### The mean nearest-neighbour distance of crystals that contain hafnium and the search for a wanted value

We seek, among 11 crystals that contain hafnium, a crystal with a mean nearest-neighbour distance of 2.13 Å to within 0.03 Å. Each candidate is calculated in turn with PET-OMat-S, using UPET.

For guidance we have the mean atomic mass of each candidate, which is known in advance and given in the following table.

| candidate | structure | mean atomic mass (u) |
|---|---|---|
| Ce2HfO6 | Immm | 61.6 |
| HfTi2VO8 | P2/m | 37.8 |
| SrHfCO | R3m | 73.5 |
| HfTi2V2Si3 | Pmmm | 57.5 |
| ZrHf5Ni3Pt3Ge6 | Pmm2 | 121.2 |
| HfTi5N6 | P2/m | 41.8 |
| Hf2NbN3 | P-3m1 | 82.0 |
| HfPtGe | half-Heusler | 148.7 |
| HfTiV2O8 | Cm | 38.0 |
| HfMnGa2 | Cmmm | 93.2 |
| HfTaCN | P4/mmm | 96.4 |

The candidates are chosen with a rule drawn from earlier results for crystals that contain hafnium, in which those with a higher mean atomic mass have mostly shown a larger mean nearest-neighbour distance.

1. The search starts with HfTiV2O8, and the result is 1.90 Å.
2. As the last result is too low, we move to Ce2HfO6, whose mean atomic mass is higher at 61.6 u, and obtain 2.25 Å.
3. A linear estimate through the last two points gives a mean atomic mass of about 53.5 u for the target. The remaining candidate closest to this is HfTi2V2Si3, with 57.5 u, and the calculation gives 2.59 Å.
4. With HfTi2V2Si3 the result moves away from the target rather than towards it. The mean atomic mass is thus not all that matters, though it still guides the further search. Being too high, this points towards a lower mean atomic mass. The candidate HfTi5N6, with a mean atomic mass of 41.8 u, gives 2.12 Å.

With this value inside the tolerance, the crystal in question has been found.